## Biaxial strain in the (110) plane required for a target density in SrTiO3 (cubic perovskite)

SrTiO3 (cubic perovskite): the biaxial strain in the (110) plane is sought at which the density equals 5.309 g/cm³ within 0.010 g/cm³. Runs use rigid-ion Morse in LAMMPS 22 Jul 2025. Runs are available only at -3.6, -2.4, -1.2 and 0 %.

The first run, at −1.2 %, gives 5.133 g/cm³. The last result was too low. Given that stretching a crystal usually lowers its density, −2.4 % is chosen next. It yields 5.218 g/cm³. A straight line through the last two runs reaches the target at about −3.7 %. The nearest available setting, −3.6 %, gives 5.303 g/cm³. The target is 5.309 g/cm³, and this result is within tolerance. The search ends after three runs.